Finding the biaxial strain in the (0001) plane that gives SiC (P6_3mc) a target density

Task: find the biaxial strain in the (0001) plane at which the density of SiC (P6_3mc) reaches 3.35 g/cm³, within 0.01 g/cm³. Each run calculates the density with PET-OMat-S in UPET. Each run must use one of the following settings: -4.5, -3, -1.5 and 0 %.

Run 1 at 0 %: 3.17 g/cm³. It is known that stretching a crystal usually lowers its density. As the value so far is too low, -1.5 % is chosen next and yields 3.26 g/cm³. The linear estimate from the last two runs is about -3.0 %. The next run uses the nearest available setting, -3 %, and gives 3.35 g/cm³. The tolerance is met, which completes the search after three runs.